Among 10 crystals of three elements, we seek a crystal whose maximum zone-centre phonon frequency without LO shift equals 201.26 cm⁻¹ to within 20.00 cm⁻¹. Candidates are calculated one after the other with HSEsol, using the unnamed plane-wave code.

The table below gives the known mean atomic mass of every candidate.

```
candidate     structure  mean atomic mass (u)
ZrSiO4         I4_1/amd                 30.55
LaLuSe3            Pnma                110.16
PtSiGe     half-Heusler                 98.60
GaRh5P           P4/mmm                 87.89
LaLuO3             Pnma                 72.38
MgScCu2         Heusler                 49.09
InNiSn     half-Heusler                 97.41
GaNi5P           P4/mmm                 56.31
NiPd2Sn          P4/mmm                 97.56
SrNiCl6            R-3m                 44.88
```

Within crystals of three elements, those with a higher mean atomic mass have in earlier results mostly shown a lower maximum zone-centre phonon frequency without LO shift. The next candidate is chosen with this in mind.

PtSiGe is calculated first and gives 260.63 cm⁻¹. Since the value is too high, the search moves to a higher mean atomic mass and takes LaLuSe3 (110.16 u), which yields 211.65 cm⁻¹. This crystal is therefore the one sought, and the search ends.